# Adjusting the strain along [1-100] under uniaxial stress to give TiNiO3 (R-3) a chosen density

The aim is a density of 4.920 g/cm³ for TiNiO3 (R-3), within 0.004 g/cm³, by changing the strain along [1-100] under uniaxial stress. Each setting was calculated with PET-OMat-S, using UPET 0.3.1. Keep in mind that we can only run the calculations at -2.4, -1.2, 0, +1.2 and +2.4 %, so the answer has to be one of those settings.

The first run, at 0 %, gives 4.949 g/cm³. The current result is too high, and stretching a crystal usually lowers its density. Putting those two together, the next setting to try was +2.4 %. It gave 4.908 g/cm³. If the value changed linearly, the target would be reached near +1.7 %. So the next run is at +1.2 %, the nearest setting available, giving 4.928 g/cm³. Neither +1.2 % nor +2.4 % gives a value within the tolerance, although the target of 4.920 g/cm³ lies between their results and they are adjacent settings. The closest is +1.2 %, with 4.928 g/cm³. A linear estimate places the target at about +1.7 %.